The question addressed is at which biaxial strain in its plane the band gap of Al2NCl (single layer) reaches 4.396 eV, within 0.005 eV. This is answered by GLLB-SC calculations in GPAW. The structures used here had been relaxed beforehand with PBE. Only the settings 0, +0.75, +1.5 and +3 % are available for the runs.

A first run was made at 0 %, giving 4.386 eV. As the value from the first run, made at the edge of the available settings, was too low, only settings on one side are left to be considered. The run with +0.75 % gives 4.411 eV. Neither 0 % nor +0.75 % gives a result within the tolerance, although the target of 4.396 eV lies between their results and no setting exists between them. The setting 0 % comes closest, with 4.386 eV. A linear estimate puts the target at about +0.30 %.